## Search among crystals of space group C2 for a target maximum zone-centre phonon frequency without LO shift

This search goes through 12 crystals of space group C2 to find a maximum zone-centre phonon frequency without LO shift of 978 cm⁻¹ within 30 cm⁻¹. The calculations use MACE-MPA-0 in MACE, one candidate at a time.

Previous calculations give the mean nearest-neighbour distance of all candidates. They are shown in the following table.

| candidate | mean nearest-neighbour distance (Å) |
|---|---|
| LiAl4Ag3O8 | 1.8923 |
| ZrWBi2O8 | 2.0299 |
| ZrTaSi2Ge2 | 2.6649 |
| Ge7Sn5 | 2.6179 |
| Al2Cu2SeS3 | 2.3106 |
| Sc2TaNbO8 | 1.9533 |
| Al2Ag2SeS3 | 2.3774 |
| LaYSi2O7 | 1.7686 |
| Al2Au2SeS3 | 2.3375 |
| CaZrTa2O8 | 1.9720 |
| SrCaAg4O4 | 2.1539 |
| Si3CO8 | 1.5321 |

Earlier results for crystals of space group C2 show that those with a larger mean nearest-neighbour distance mostly have a lower maximum zone-centre phonon frequency without LO shift. This guides the choice among the candidates.

The first candidate is Al2Ag2SeS3, with a maximum zone-centre phonon frequency without LO shift of 406 cm⁻¹. The result is below the target. A smaller mean nearest-neighbour distance is chosen next: LaYSi2O7, with 1.7686 Å, which gives 982 cm⁻¹. This crystal is the one that was sought. Its value matches the target of 978 cm⁻¹ within the tolerance.